**Volume per atom of FeCl3 (ReO3 type) as a function of pressure**

This section determines, by PBEsol calculations in GPAW, the pressure that brings the volume per atom of FeCl3 (ReO3 type) to 22.765 Å³ within 0.100 Å³. The set of permitted settings is restricted to 0, 2, 4, 6 and 8 GPa.

The search begins at 4 GPa, where the value obtained is 24.026 Å³.

The setting 6 GPa is chosen next, since the value so far is too high and pressure lowers the volume per atom. The calculation at 6 GPa gives 23.375 Å³.

From the last two runs a linear estimate gives about 7.9 GPa, so the next run is at 8 GPa, the nearest setting to it. It returns 22.802 Å³.

The result lies within the tolerance, so the search ends here.